This memo sets out a search among 10 crystals that contain chlorine for an electronic permittivity of 2.84 within 0.04, calculating one candidate at a time with r2SCAN+D4 in the unnamed code.

The table below lists the minimum direct gap of every candidate, as obtained in earlier calculations.

| candidate | minimum direct gap (eV) |
|---|---|
| AgCl (rock salt) | 3.63 |
| CsCl (rock salt) | 5.55 |
| Cs4Br3Cl (Im-3m) | 5.37 |
| Rb4Br3Cl (Im-3m) | 5.04 |
| RbCl (rock salt) | 5.59 |
| CaCl2 (Pnnm) | 6.07 |
| AcCl3 (P6_3/m) | 5.64 |
| K4Br3Cl (Im-3m) | 5.01 |
| KCl (rock salt) | 5.87 |
| KClO3 (P2_1/m) | 5.93 |

Among crystals that contain chlorine, a larger minimum direct gap has generally gone with a lower electronic permittivity in earlier results, and the search is steered accordingly.

Starting with KCl, the electronic permittivity comes out at 2.26. Next comes Cs4Br3Cl, chosen for its smaller minimum direct gap of 5.37 eV because the last result was too low, and it yields 2.85. The result lies within tolerance of the target of 2.84, so the search closes with this crystal.